### The maximum zone-centre phonon frequency without LO shift of crystals that contain antimony: a search for a set value

We look for a maximum zone-centre phonon frequency without LO shift of 864.13 cm⁻¹, within 9.00 cm⁻¹, among 13 crystals that contain antimony. Each candidate is calculated separately. The method is LDA, the program CP2K 2026.2.

Below is the bulk modulus of each candidate, as found in earlier calculations.

```
candidate    structure  bulk modulus (GPa)
Al2Ga2SbAs3         Pm                  69
ScSb3Te2Se4        R3m                  42
Al3Sb2As          Imm2                  61
Al3SbAs2          P3m1                  67
AlGaSbAs           R3m                  64
SnSb2Te2Se2        R3m                  44
GaSb          wurtzite                  56
InBSbN            P3m1                 103
Bi2SbSe3          P3m1                  48
AlIn2Sb2P        I-4m2                  56
Al2GaSb2P         P3m1                  64
Al2InSb3         I-4m2                  53
In4Sb2AsP          I-4                  55
```

Earlier results hold a useful hint for crystals that contain antimony. Those with a higher bulk modulus tend to have a higher maximum zone-centre phonon frequency without LO shift. So the bulk modulus guides the search.

Our first choice is Al2Ga2SbAs3. The calculated maximum zone-centre phonon frequency without LO shift is 368.28 cm⁻¹.

This lies below the target. So we move to a higher bulk modulus. InBSbN has 103 GPa and gives 865.00 cm⁻¹.

So this is the crystal we were looking for.